# WMo3TeS7 (P3m1): finding the biaxial strain in the (0001) plane that gives the wanted in-plane stress

To find the biaxial strain in the (0001) plane at which the in-plane stress of WMo3TeS7 (P3m1) comes to -3.048 GPa, give or take 0.500 GPa, I did a series of PBE+D3(BJ) runs in VASP. Runs are possible at -2, -1, +1 and +2 % and at no other settings.

At +2 % the result is 5.000 GPa. The result so far is too high. Since more stretching needs more tensile stress, I moved to +1 %, which gives 2.576 GPa. By a straight line through the two latest results the target lies at about -1.3 %. At -1 %, the closest available, I get -2.873 GPa. This meets the target of -3.048 GPa within the tolerance, and I stopped after three runs.